Goal: an elastic constant C12 of 54 GPa, within 4 GPa, among 12 crystals that contain oxygen. The elastic constant C12 comes from rigid-ion Morse calculations in LAMMPS 22 Jul 2025, one candidate at a time. Below, the candidates are listed with their mean nearest-neighbour distance, taken from earlier calculations.

| candidate | structure | mean nearest-neighbour distance (Å) |
|---|---|---|
| SrTiFe2O6 | R3 | 1.971 |
| BaSrGe2O6 | P4/mmm | 2.083 |
| ScAl3O6 | R3 | 1.848 |
| CaSc2ZrO6 | R3 | 2.104 |
| CaMgFe4O8 | R3m | 1.963 |
| BaSr2TiSn2O9 | P-3m1 | 2.166 |
| Ti2CoNiO6 | R3 | 1.927 |
| AlCuSn2O6 | R3 | 1.955 |
| Li8GeO6 | R-3 | 1.949 |
| Ba2SrO3 | P-3m1 | 2.670 |
| MnZnO2 | P3m1 | 1.990 |
| BaCaO2 | P-6m2 | 2.527 |

The choice is guided by earlier results for crystals that contain oxygen. In these, crystals with a larger mean nearest-neighbour distance mostly have a lower elastic constant C12. I start with AlCuSn2O6, which gives 108 GPa. That is too high, so the next candidate should have a larger mean nearest-neighbour distance: BaSr2TiSn2O9, with 2.166 Å. It gives 99 GPa. Too high, so I pick BaCaO2, whose mean nearest-neighbour distance is larger at 2.527 Å. Its result is 56 GPa. So this is the crystal that fits the target of 54 GPa. The search ends after three runs.